Using CP2K 2026.2 with LDA, candidates from 10 crystals of space group Pmm2 that contain phosphorus are calculated one by one until one has a Young's modulus of 98.40 GPa within 3.00 GPa.

Earlier calculations give the formation energy of each candidate:

```
candidate	formation energy (eV/atom)
AlInAsP	-0.3746
Al2In2SbAsP2	-0.2965
GaSb3As3P	0.0156
Al4SbAsP2	-0.4502
GaInAsP	-0.2681
In3BAs2P2	-0.0160
Al3BAs2P2	-0.3116
GaInSbP	-0.1504
In4Sb3P	-0.1149
B4SbAsP2	-0.0736
```

For crystals of space group Pmm2 that contain phosphorus, a higher formation energy has mostly gone with a lower Young's modulus in earlier results. The choice is guided by that.

1. First up: GaInSbP, with a Young's modulus of 82.78 GPa.
2. Below target, so the search moves to a lower formation energy: GaInAsP at -0.2681 eV/atom gives 98.07 GPa.

The search ends here, after two runs: this crystal meets the target, 98.40 GPa.